### Matching a wanted density of states near the Fermi level within films that contain tungsten

Which of 12 films that contain tungsten has a density of states near the Fermi level of 0.63 states/eV per atom, within 0.03 states/eV per atom? We calculate the density of states near the Fermi level one candidate at a time with LDA in GPAW. Values of the mean nearest-neighbour distance from earlier calculations are available for all candidates and appear in the table that follows.

| candidate | crystal structure | film | mean nearest-neighbour distance (Å) |
|---|---|---|---|
| TaNbWC3(110) | I4mm | 4.4 Å | 2.09 |
| Nb2W3Mo2(100) | C2/m | 4.9 Å | 2.61 |
| TaNbW2O8(010) | Cmmm | 10.4 Å | 1.95 |
| WN(11-20) | WC type | 7.1 Å | 2.10 |
| Nb2ReW3(100) | – | 10 Å, Re at the surface | 2.63 |
| Ti2W7(001) | – | 14 Å, Ti at the surface | 2.69 |
| WMo2(010) | Cmmm | 19.8 Å | 2.66 |
| WSiGe(001) | Cmcm | 11.5 Å | 2.54 |
| W3Si4Ge2(100) | C2/m | 11.8 Å | 2.51 |
| WMoC2S2(010) | Cm | 3.7 Å | 1.87 |
| TiWC2(10-10) | R-3m | 4.4 Å | 1.97 |
| VW3Si3Ge2(100) | – | 12 Å, V at the surface | 2.49 |

For films that contain tungsten, earlier results indicate that the density of states near the Fermi level is mostly higher where the mean nearest-neighbour distance is larger, and the search made use of this.

The search starts with Ti2W7(001), for which the density of states near the Fermi level is 0.82 states/eV per atom. This is too high, so a crystal with a smaller mean nearest-neighbour distance comes next: VW3Si3Ge2(100), whose mean nearest-neighbour distance is 2.49 Å. It gives 0.48 states/eV per atom. A linear estimate from the last two results places the target near a mean nearest-neighbour distance of 2.58 Å, so we take Nb2W3Mo2(100), the closest remaining candidate at 2.61 Å, which yields 1.39 states/eV per atom. From the last two results, a linear estimate suggests a mean nearest-neighbour distance of about 2.51 Å. Among the remaining crystals, W3Si4Ge2(100) (2.51 Å) lies nearest and gives 0.42 states/eV per atom. The straight line through the last two points reaches the target at a mean nearest-neighbour distance near 2.53 Å, and WSiGe(001), whose mean nearest-neighbour distance of 2.54 Å is closest among those left, yields 0.61 states/eV per atom. Its value matches the target of 0.63 states/eV per atom within the tolerance, so this crystal is the one the search was looking for.